Our target is a density of 6.607 g/cm³ for Ba2ZrNbO6 (P4/mmm), within 0.010 g/cm³, and the setting to vary is the biaxial strain in the (100) plane. Each run is a PET-OMAD-S calculation in UPET. Any answer has to come from a short list, since runs are available at -2.4, -1.6, -0.8 and 0 % and nowhere in between.

Starting at 0 %, we obtain 6.530 g/cm³. So far the value is too low. Since stretching a crystal usually lowers its density, the next setting to try is -1.6 %, which gives 6.685 g/cm³. Drawing a straight line through the two most recent results puts the target near -0.79 %. We run at -0.8 %, the closest setting on offer, and get 6.608 g/cm³. Close enough to the target of 6.607 g/cm³, that result ends the search.